This workflow looks for the biaxial strain in the (10-10) plane that brings the maximum zone-centre phonon frequency without LO shift of MgCdSe2 (R3m) to 264 cm⁻¹, with a tolerance of 1 cm⁻¹. The calculations use PBE in the unnamed code. Only the settings -1, -0.5, 0, +0.5 and +1 % can be computed.

The search starts at +0.5 %, where the result is 266 cm⁻¹. That is higher than needed. To find out which way to go, a second run is made at 0 %, with the result 268 cm⁻¹. The last two results define a straight line that reaches the target at about +1.00 %. Since the closest setting available is +1 %, the next run uses it and gives 263 cm⁻¹. This value matches 264 cm⁻¹ within the tolerance, which ends the search.